Here the task is to find the share of Si replaced by Ge that brings the shear modulus of Si (diamond) to 48.0 GPa, with a tolerance of 0.9 GPa. The runs are done with PET-OMat-S in UPET. I can only run the calculation at 0, 25, 62.5, 75 and 100 %, so I will restrict the search to these settings.

At 62.5 % I obtain 50.7 GPa. The value is too high. With only one run I cannot yet tell in which direction to move, so I make a second run at 100 %, which gives 41.7 GPa.

A linear estimate based on the last two runs points to about 74 %. At 75 %, the nearest available setting, the result is 48.3 GPa. This is close enough to the target of 48.0 GPa, and the search ends after three runs.